## Tuning the volume per atom of Cu3Au7 (C2) through the biaxial strain in the (100) plane

We want to find the biaxial strain in the (100) plane at which the volume per atom of Cu3Au7 (C2) reaches 16.25 Å³, within 0.02 Å³. To answer this, we run PBE calculations in VASP 6.6.1. Calculations can be run only at the settings -3, -1.5, 0, +1.5 and +3 %.

A first run at -1.5 % gives a value of 16.35 Å³. We know that stretching a crystal usually gives it more volume. With the current value too high, this points to -3 % as the next setting, and the run there gives 16.26 Å³. Since this falls within the tolerance, the search ends after two runs.